Adjusting biaxial strain in the (0001) plane to reach a target volume per atom in TiNbCrN3 (P3m1)

This search looks for the biaxial strain in the (0001) plane that brings the volume per atom of TiNbCrN3 (P3m1) to 9.228 Å³ within 0.010 Å³. All runs use PBEsol in VASP 6.6.1. For now, the runs are limited to the settings -3, -2, -1 and 0 %.

The search begins at 0 %, which gives 9.421 Å³.

The value so far is too high. Because stretching a crystal usually gives it more volume, the next run uses -2 %, which gives 9.228 Å³.

This lies within the tolerance, so the search ends here.